This search concerns La2InRu6Si3 (Pmm2): which strain along [001] under uniaxial stress brings its uniaxial stress to -2.7 GPa, within 0.4 GPa? Each run is a calculation with PBEsol in GPAW. Calculations are possible at -3, -1.5, +1.5 and +3 % and at no other settings.

The search begins at +3 %, with a result of 2.1 GPa. As more stretching needs more tensile stress, and the present result is too high, the setting -1.5 % lies on the appropriate side. Its run gives -1.7 GPa. The last two runs, joined by a straight line, point to about -2.7 %. At -3 %, the nearest setting available, the result is -3.6 GPa. Result: no setting found. The target (-2.7 GPa) lies between the values from -3 % and -1.5 %, two neighbouring settings, and both miss the tolerance. The closest value is -3.6 GPa, from -3 %. A linear estimate between them gives about -2.3 %.

All runs described above are listed below in the order in which they were made.

```
strain (%)	uniaxial stress (GPa)
3	2.1
-1.5	-1.7
-3	-3.6
```